**Finding the shear strain between [0001] and [1-100] that gives BN (P6_3/mmc) a wanted minimum direct gap**

Here we search for the shear strain between [0001] and [1-100] that gives BN (P6_3/mmc) a minimum direct gap of 4.40 eV, within 0.01 eV, using rVV10 in the unnamed plane-wave code. Only the settings 0, +1.5, +3 and +4.5 % are available for runs.

At +1.5 %, the first result is 4.54 eV. That is too high, and one run does not show which way to go, so we try +3 %. It gives 4.47 eV.

From the last two runs, a linear estimate puts the target at about +4.5 %. At +4.5 %, the nearest available setting, the result is 4.40 eV. That is close enough to 4.40 eV, so we stop.